Setting the change in volume per atom of LiZnAuSn (F-43m) through the pressure

This section describes how I searched for the pressure at which the change in volume per atom of LiZnAuSn (F-43m) equals -2.874 % within 0.200 %, with calculations at the LDA level in SIESTA 5.4.2. Only 1.5, 3, 4.5 and 6 GPa can be used as settings.

The first run, at 6 GPa, gives -5.286 %.

The value from the first run, taken at an end of the range, was too low. The settings left to try all lie on the same side of it. Of these, 4.5 GPa is next, with a result of -4.174 %.

Drawing a straight line through the two most recent results puts the target at roughly 2.7 GPa. The nearest setting I can use is 3 GPa. It gives -2.946 %.

The value is within the tolerance, so the search was complete after three runs.